Sc3SnB (Pm-3m): reaching a target volume per atom by varying the strain along [111] under uniaxial stress

For Sc3SnB (Pm-3m), the strain along [111] under uniaxial stress is changed until the volume per atom comes to 18.728 Å³, within 0.020 Å³. Method: LDA. Program: CP2K. Runs are available only at -2, -1, 0, +1 and +2 %.

At 0 %, the first run gives 18.838 Å³. So far the value is too high. The search moves to -2 % because stretching a crystal usually gives it more volume. Result: 18.628 Å³.

By a straight line through the last two results, the target lies near -1.0 %. So the next run is at -1 %. It gives 18.732 Å³. This is within the tolerance. The search ends.